Calculations with PBE in VASP are used to determine the share of Ba replaced by Sr at which the volume per atom of Ba2ScNbO6 (P4/mmm) equals 13.95 Å³, within 0.04 Å³. Calculations can be carried out at the following settings only: 0, 25, 50, 75 and 100 %.

The first run, at 75 %, gives 13.83 Å³. The value falls short of the target, but one run does not show which way to go. A further run at 25 % is made, and 14.23 Å³ is obtained. If the last two points are joined by a straight line, the target is met at roughly 60 %. At 50 %, the nearest setting that can be used, the result is 14.04 Å³. The search is ended without success. Although 13.95 Å³ is bracketed by the results for 50 % and 75 %, both lie outside the tolerance. The best available setting is 50 %, with 14.04 Å³, while interpolation suggests that the target would be reached at about 61 %.